Task: find the thickness of a film with (010) faces at which the mean nearest-neighbour distance of TiWAsP (Imm2) reached 2.4370 Å, within 0.0010 Å. Calculations were run with PBEsol in Quantum ESPRESSO 7.5. Settings available for the runs: 5, 6.6, 8.3 and 9.9 Å. Nothing in between could be run.

The first run, at 5 Å, gave 2.4131 Å. The result of the first run, made at an end of the range of settings, was too low. That left only the settings on one side. 8.3 Å was tried next and gave 2.4369 Å. The search ended here, since the result was inside the tolerance. Total: two runs.